Which of 16 crystals that contain caesium has an elastic constant C33 of 32 GPa, within 1 GPa? To answer this, the elastic constant C33 is computed for each candidate in turn, with PBE in GPAW 26.7.0. The formation energy of each candidate, known from earlier calculations, is listed in the following table.

```
candidate           formation energy (eV/atom)
Cs2IBr (P4/mmm)                          -1.74
CsNaF2 (R-3m)                            -2.55
CsRbH2 (R-3m)                            -0.16
Cs2GaAgCl6 (P-3m1)                       -1.41
CsLiCl2 (P4/nmm)                         -1.94
Cs2HF (R-3m)                             -1.39
CsLiBr2 (P4/nmm)                         -1.76
Cs2IF (P4/mbm)                           -2.08
CsBaBr2Cl (P4/mmm)                       -2.17
CsY2AsC (P4mm)                           -0.38
CsSnBr2Cl (P4/mmm)                       -1.38
Cs3HBr2 (P-6m2)                          -1.26
CsLi3S2 (P-3m1)                          -1.04
CsPbBr2Cl (P4/mmm)                       -1.45
Cs2HI (P4/mbm)                           -0.86
CsK3I2Br2 (I4/mmm)                       -1.70
```

For crystals that contain caesium, a higher formation energy has in earlier results usually been accompanied by a lower elastic constant C33. The next candidate was selected accordingly.

For the first candidate, CsBaBr2Cl, the elastic constant C33 comes out as 41 GPa.

To lower the result, a candidate with a higher formation energy is selected: CsK3I2Br2 (-1.70 eV/atom), giving 28 GPa.

A linear estimate from the last two results places the target near a formation energy of -1.84 eV/atom. The closest remaining candidate is CsLiBr2 (-1.76 eV/atom), which gives 25 GPa.

CsLiBr2 does not follow the rule of thumb, as its result lies further from the target. Factors other than the formation energy thus contribute. The search proceeds. To raise the result, a candidate with a lower formation energy is selected: Cs2IF (-2.08 eV/atom), giving 31 GPa.

As the result lies within the tolerance, the search ended with this crystal.